## Screening crystals that contain cadmium by formation energy

The search covers 11 crystals that contain cadmium and seeks a formation energy of −1.5448 eV/atom, within 0.0500 eV/atom. Each step is one PBE calculation in the unnamed plane-wave code. Table: mean nearest-neighbour distance for each candidate, from earlier calculations.

```
candidate,structure,mean nearest-neighbour distance (Å)
Cd2Sn2AsP3,C2,2.5743
CdCo3O4,P3m1,1.9841
Cd2As2O7,C2/m,1.8053
CdSe,wurtzite,2.6821
CdAs,NiAs type,2.8673
CdAg2GeSe4,I-42m,2.5199
In4CdAs4Te,R3m,2.6917
CdPbSe2,P3m1,2.7560
AlCd2O4,spinel,1.9565
MgZn2CdO4,Amm2,2.0113
CdNi3Ge4O8,Pm,1.9219
```

Since earlier results for crystals that contain cadmium mostly pair a larger mean nearest-neighbour distance with a higher formation energy, the search is guided by the mean nearest-neighbour distance.

First candidate: CdSe, with −0.6290 eV/atom. Too high, so next a crystal with a smaller mean nearest-neighbour distance: MgZn2CdO4, at 2.0113 Å. It gives −1.5737 eV/atom. With this result the target −1.5448 eV/atom is met, and this crystal is the answer.